The aim here is a volume per atom of 10.947 Å³ for ZrTa7C8 (P2/m), to within 0.020 Å³, by adjusting the pressure. Each trial is a calculation with PBEsol in GPAW. Only the following settings can be computed: 0, 2.5, 5 and 7.5 GPa.

We begin at 0 GPa, which gives 11.153 Å³. With the current result too high, physics offers a clear hint: pressure lowers the volume per atom. Following that hint, the search moves to 2.5 GPa, which gives 11.070 Å³. The direction was right and the step too small. At 7.5 GPa, further along, the result is 10.912 Å³. The target lies between the results at 2.5 GPa and 7.5 GPa, so the next run is at 5 GPa, between the two. It gives 10.990 Å³. The target of 10.947 Å³ falls in the gap between two neighbouring settings, 5 GPa and 7.5 GPa. Both results stay outside the tolerance, so no setting qualifies. The best available is 7.5 GPa, giving 10.912 Å³, while a straight-line estimate between the two points to about 6.4 GPa.